The question addressed here is which biaxial strain in the (10-10) plane gives Si4Ge3Sn4C5 (P3m1) a volume per atom of 17.595 Å³, to within 0.030 Å³. Runs are carried out with rev-vdW-DF2 in Quantum ESPRESSO 7.5. The available runs are restricted to 0, +0.75, +1.5 and +2.25 %.

Starting at +1.5 % yields 17.806 Å³. The value so far is too high. Since stretching a crystal usually gives it more volume, the next setting lies on the side this indicates, and +0.75 % gives 17.592 Å³.

With this the target of 17.595 Å³ is met to within tolerance, and no further runs are needed. If the runs are interpolated, 17.595 Å³ itself would be reached at about +0.761 %.